# Maximum zone-centre phonon frequency without LO shift among crystals that contain copper

We have 10 crystals that contain copper. We want one whose maximum zone-centre phonon frequency without LO shift is 621.7 cm⁻¹, give or take 30.0 cm⁻¹. Candidates are calculated one by one with PBE+D3 in CP2K 2026.2.

The mean atomic mass is already known for every candidate. It is listed below.

| candidate | mean atomic mass (u) |
|---|---|
| KCuAgI3 (Pmm2) | 98.54 |
| Li7Cu2N3 (R-3m) | 18.14 |
| La2Cu2Ag (P4/mbm) | 102.56 |
| AlInCu2Te4 (I-4) | 97.41 |
| CuBiO2 (P3m1) | 76.13 |
| Cu2O (Pn-3m) | 47.70 |
| BaCu2S2 (I4/mmm) | 65.71 |
| RbCuTe (P4/nmm) | 92.20 |
| Cs2InCuBr6 (Fm-3m) | 92.36 |
| Cu4HN (P-43m) | 44.87 |

For crystals that contain copper, earlier results link mean atomic mass and maximum zone-centre phonon frequency without LO shift. Where the mean atomic mass is higher, the maximum zone-centre phonon frequency without LO shift is mostly lower. That steers the search.

Our first choice is Cu4HN. The calculation gives 1344.7 cm⁻¹. That is too high. So we pick a crystal with a higher mean atomic mass: AlInCu2Te4, whose mean atomic mass is 97.41 u. It gives 299.7 cm⁻¹. A straight line through the last two results puts the target at a mean atomic mass of about 81.22 u. Of the candidates left, CuBiO2 comes nearest, at 76.13 u, and it gave 383.5 cm⁻¹. That is too low. So we pick a crystal with a lower mean atomic mass: BaCu2S2, whose mean atomic mass is 65.71 u. It gives 290.4 cm⁻¹. So BaCu2S2 moved us away from the target. The rule of thumb fails here, and the mean atomic mass is not the whole story. The search goes on. A lower mean atomic mass should bring the value up. So we try Cu2O, at 47.70 u. The result is 628.0 cm⁻¹. So this crystal is the one sought. We stop here.